Which of 12 films with (11-20) faces has a surface energy of 1.34 J/m², within 0.08 J/m²? I calculate the surface energy candidate by candidate with PET-OMat-S in UPET.

Known values of the mean nearest-neighbour distance, from earlier calculations, for each candidate:

```
candidate           crystal structure    film  mean nearest-neighbour distance (Å)
KBiO3(11-20)                     R-3c   6.0 Å                                2.203
NiCu(11-20)                      R-3m   3.7 Å                                2.396
Al2Ga2SbAs3(11-20)                R3m  10.4 Å                                2.496
GaInAs2(11-20)                    R3m  10.6 Å                                2.527
CoAuSi4(11-20)                   R-3m   7.8 Å                                2.315
MgZn2HgS4(11-20)                 P3m1   7.8 Å                                2.359
GaAlN2(11-20)                     R3m   7.9 Å                                1.872
Y2GaInN4(11-20)                  R-3m   6.7 Å                                2.115
MoC(11-20)                    WC type   7.3 Å                                2.110
SiC(11-20)                       R-3m   6.2 Å                                1.675
MgZrO3(11-20)                     R3c  10.7 Å                                2.017
Si2GeC(11-20)                     R3m   7.1 Å                                2.000
```

Guide for the search: among films with (11-20) faces, earlier results show that a larger mean nearest-neighbour distance mostly comes with a lower surface energy.

My first calculation is for Al2Ga2SbAs3(11-20). It gives 0.55 J/m². With the result below the target, I go to a smaller mean nearest-neighbour distance and calculate CoAuSi4(11-20) (2.315 Å). It gives 0.97 J/m². The linear estimate points to a mean nearest-neighbour distance of about 2.156 Å. I take Y2GaInN4(11-20), whose mean nearest-neighbour distance of 2.115 Å is nearest among the remaining ones, and get 1.34 J/m². The result is close enough to 1.34 J/m², so this crystal is my answer.